**The minimum direct gap across crystals that contain chlorine: a search for one value**

Among 11 crystals that contain chlorine, we look for one with a minimum direct gap of 2.580 eV, within 0.100 eV. We calculate candidates one by one with PBEsol in GPAW 26.7.0. All structures here are relaxed beforehand with r2SCAN. The mean atomic mass is known for all candidates. The table collects it.

| candidate | structure | mean atomic mass (u) |
|---|---|---|
| Sr2Cl2O | Cmmm | 52.43 |
| Cs2SnCl6 | Fm-3m | 66.36 |
| CsCdCl3 | cubic perovskite | 70.33 |
| BaMgCl2F2 | Cm | 45.09 |
| AgCl | rock salt | 71.66 |
| Li3ICl2 | I4/mmm | 36.44 |
| K3I2Cl | P-3m1 | 67.76 |
| InCl | Cmcm | 75.13 |
| NbGaCl6 | R-3 | 46.92 |
| ZnBe2Cl6 | C222 | 32.90 |
| Cs2PbCl6 | Fm-3m | 76.19 |

For crystals that contain chlorine, earlier results link a higher mean atomic mass to a smaller minimum direct gap in most cases. We let this steer the search.

For Sr2Cl2O, our first candidate, the minimum direct gap is 3.741 eV. Since the value lies above the target, we move to a higher mean atomic mass and take Cs2SnCl6, at 66.36 u. It yields 2.645 eV. We find our crystal in Cs2SnCl6, with 2.645 eV, after two runs.